Aim: find which of 9 films that contain iodine has an electron affinity of 3.00 eV, within 0.10 eV. The electron affinity is calculated with HSE06@PBE in GPAW 26.7.0, one candidate at a time. The crystal structures were relaxed beforehand with r2SCAN, a different method.

The candidates and their band gap, as known from earlier calculations, are as follows.

\begin{tabular}{lrrr}
\hline
candidate & crystal structure & film & band gap (eV) \\
\hline
TlI(110) & CsCl type & 5.9 Å & 2.622 \\
Rb2PtI6(111) & Fm-3m & 12.9 Å & 1.400 \\
CsTlICl(110) & P4mm & 10.3 Å & 3.538 \\
CsRb2I3(001) & – & 12 Å, Rb at the surface & 4.575 \\
RbAuI3(100) & C2/m & 11.7 Å & 1.243 \\
CsI(001) & – & 12 Å, Cs at the surface & 4.779 \\
Cs2ZrI6(111) & Fm-3m & 6.7 Å & 3.273 \\
KIO3(11-20) & R3m & 12.3 Å & 4.223 \\
CsICl2(10-10) & R-3m & 3.6 Å & 4.036 \\
\hline
\end{tabular}

Guide for the search: in earlier results for films that contain iodine, the electron affinity is mostly smaller where the band gap is larger.

CsRb2I3(001) is calculated first. The electron affinity is 1.68 eV.

This is too low. The next choice is Cs2ZrI6(111), whose band gap is smaller, at 3.273 eV. It gives 3.05 eV.

This crystal is the one sought. The search ends.